# Search for a shear modulus target among crystals that contain antimony

Problem: which of 11 crystals that contain antimony has a shear modulus of 29 GPa within 2 GPa? The shear modulus is calculated one candidate at a time with SevenNet-l3i5 in SevenNet.

Values of mean nearest-neighbour distance for the candidates, from earlier calculations:

```
candidate          mean nearest-neighbour distance (Å)
GaIn5Sb4AsP (Cm)                                2.6851
AlAgSb4O12 (P2/m)                               2.0188
AlTlSb2 (P-4m2)                                 2.7664
Al5GaSbAs5 (Pm)                                 2.5061
AlGa2Sb3 (P3m1)                                 2.6799
AlGa4SbAs2P2 (Cm)                               2.4386
AlB2SbP2 (P3m1)                                 2.1156
BSbO4 (I4_1/amd)                                1.5917
In2Ni6BiSb (Pmm2)                               2.5301
AuPdSnSb (P3m1)                                 2.7948
AlGa4SbAs3P (Cm)                                2.4677
```

Among crystals that contain antimony, a larger mean nearest-neighbour distance has in earlier results mostly gone with a lower shear modulus. The choice of candidates follows this rule. The first candidate is BSbO4, with a shear modulus of 116 GPa. The value is above the target, which calls for a larger mean nearest-neighbour distance. AlGa2Sb3, at 2.6799 Å, gives 17 GPa. A straight line through the last two results puts the target at a mean nearest-neighbour distance of about 2.5480 Å. Of the crystals left, In2Ni6BiSb comes nearest, with 2.5301 Å, and gives 22 GPa. A linear estimate gives about 2.3204 Å for the mean nearest-neighbour distance required. Among the candidates not yet calculated, AlGa4SbAs2P2 is closest at 2.4386 Å. Its result is 33 GPa. From a straight line through the two latest results, the mean nearest-neighbour distance sought is about 2.4719 Å, so AlGa4SbAs3P, whose mean nearest-neighbour distance of 2.4677 Å is nearest among those remaining, is calculated next. It gives 30 GPa. This is the crystal sought. The search is complete after five runs.